### Density of WTe2 (P6_3/mmc) as a function of strain along [1-100] under uniaxial stress

This search uses rVV10 in VASP to find out at which strain along [1-100] under uniaxial stress the density of WTe2 (P6_3/mmc) comes to 9.06 g/cm³, within 0.01 g/cm³. Runs can be done only at -0.75, 0, +0.75 and +1.5 %, and at no other settings.

At +1.5 %, the first result is 8.98 g/cm³. The current value is too low. It is known that stretching a crystal usually lowers its density, so 0 % is the sensible next setting. It gives 9.06 g/cm³. This is close enough to 9.06 g/cm³, and the search ends.